### Share of Na replaced by Ag needed for a chosen volume per atom in NaLiSe (half-Heusler)

Target: a volume per atom of 20.4 Å³ for NaLiSe (half-Heusler), within 0.1 Å³. Setting: share of Na replaced by Ag. Method: PBE in VASP 6.6.1. Runs can be done only at 0, 25, 50, 75 and 100 %, and at no other settings.

First up is 50 %, giving 21.5 Å³.

The value is too high so far. One run is not enough to tell which direction helps, so we try 100 % next, which gives 20.5 Å³. Close enough to 20.4 Å³, so no further runs are needed.